At which biaxial strain in the (001) plane does TiTaRu2 (P4/mmm) attain a density of 11.597 g/cm³, within a tolerance of 0.010 g/cm³? Calculations with PET-MAD-S 1.6 in UPET 0.3.1 are used to answer this. Runs can be carried out at -1, -0.5, 0, +0.5 and +1 % only.

The search begins at 0 %, where the result is 11.727 g/cm³. At this stage the result is too high. It is known that stretching a crystal usually lowers its density. The search therefore moves to +0.5 %, where the calculated value is 11.667 g/cm³. Fitting a straight line to the two most recent runs gives an estimate of about +1.08 %. The nearest setting that can be used is +1 %, where the result is 11.603 g/cm³. As this lies within the tolerance, the search terminates here.

A complete record of the runs described above, in the order of execution, is given below.

| strain (%) | density (g/cm³) |
|---|---|
| 0 | 11.727 |
| 0.5 | 11.667 |
| 1 | 11.603 |